# The density of AlGa2N3 (P3m1) and the strain along [11-20] under uniaxial stress needed to reach a given value

Our aim is to find the strain along [11-20] under uniaxial stress at which AlGa2N3 (P3m1) has a density of 5.19 g/cm³, within 0.01 g/cm³. To this end we carry out a series of r2SCAN+D3(BJ) calculations in GPAW 26.7.0. Here the choice is limited: a run can be performed at -1.5, 0, +1.5 and +3 %, and at no other setting.

We begin at 0 %, where the calculation yields 5.15 g/cm³.

So far the result is too low. Physics tells us that stretching a crystal usually lowers its density, and following that hint we move to −1.5 %, where the value comes out at 5.19 g/cm³.

The result therefore lies close enough to the target of 5.19 g/cm³, and we stop after two runs.